### Finding the biaxial strain in the (001) plane at which CaS (rock salt) has the required strain normal to the plane

PBEsol calculations in VASP 6.6.1 are used to find at which biaxial strain in the (001) plane the strain normal to the plane of CaS (rock salt) equals 0.511 %, within 0.050 %. The accessible settings are limited to -1.5, -0.75, +0.75 and +1.5 %, and no intermediate values can be run.

Starting at -0.75 %, the result is 0.251 %.

At this stage the value is too low. Given that a crystal that is stretched in a plane usually gets thinner across it, -1.5 % is the setting to try next, and it gives 0.505 %. This meets the target of 0.511 % within the tolerance, and no further runs are needed after two runs.